# Which of the crystals that contain chlorine has the wanted mean nearest-neighbour distance

Here the candidates are 11 crystals that contain chlorine, and the target is a mean nearest-neighbour distance of 2.862 Å within 0.020 Å. We compute it with PBEsol in VASP 6.6.1 for one crystal at a time. The table lists the mean atomic mass of the candidates, which is known in advance.

| candidate | structure | mean atomic mass (u) |
|---|---|---|
| Cs2In2Br3Cl3 | Fmm2 | 84 |
| TlCl | Cmcm | 120 |
| Na4AgCl5 | Immm | 38 |
| Sr2NCl | R-3m | 56 |
| Li4AgBr2Cl3 | Immm | 40 |
| CaMgCl4 | P4/mmm | 34 |
| LiVCl4 | I4_1md | 33 |
| Cu3BrCl2 | I4/mmm | 57 |
| Ca2SbCl | P3m1 | 59 |
| KClO4 | I4_1/a | 23 |
| Cs4N3Cl3 | Cm | 68 |

Among crystals that contain chlorine, a higher mean atomic mass has so far mostly gone with a larger mean nearest-neighbour distance. This guides the choice of the next candidate. The first candidate is Na4AgCl5, and its mean nearest-neighbour distance comes out as 2.760 Å. As the value falls short of the target, the next candidate is chosen with a higher mean atomic mass. This is Li4AgBr2Cl3 (40 u), which yields 2.594 Å. Here the trend breaks down: Li4AgBr2Cl3 ends up further from the target. We keep in mind that the mean atomic mass is only a rough guide and continue. With the value too low, the next choice is Ca2SbCl, which has a higher mean atomic mass of 59 u and gives 2.869 Å. This is the crystal that meets the target of 2.862 Å, so the search is complete.